Sought is the one among 8 crystals with the cubic perovskite structure that contain hydrogen whose transverse speed of sound equals 2.62 km/s within 0.07 km/s. Each candidate is calculated in turn with PBEsol using VASP 6.6.1.

The mean atomic mass, already known, is listed for each candidate below.

| candidate | mean atomic mass (u) |
|---|---|
| RbMnH3 | 28.69 |
| NaMnH3 | 16.19 |
| CsMnH3 | 38.17 |
| SrCuH3 | 30.84 |
| KMgH3 | 13.29 |
| CaLiH3 | 10.01 |
| CsCaH3 | 35.20 |
| BaLiH3 | 29.46 |

Since earlier results for crystals with the cubic perovskite structure that contain hydrogen show a lower transverse speed of sound mostly where the mean atomic mass is higher, the candidates are chosen with this in mind.

Starting with RbMnH3, the calculation gives 2.98 km/s.

Too high. Moving to a higher mean atomic mass, the next choice is SrCuH3 (30.84 u), which yields 3.07 km/s.

With SrCuH3, the result moved away from the target, so factors other than the mean atomic mass play a part. The search goes on. With the value above the target, CsCaH3 is tried next for its higher mean atomic mass of 35.20 u. The result is 2.58 km/s.

With this crystal found, the search is complete after three runs.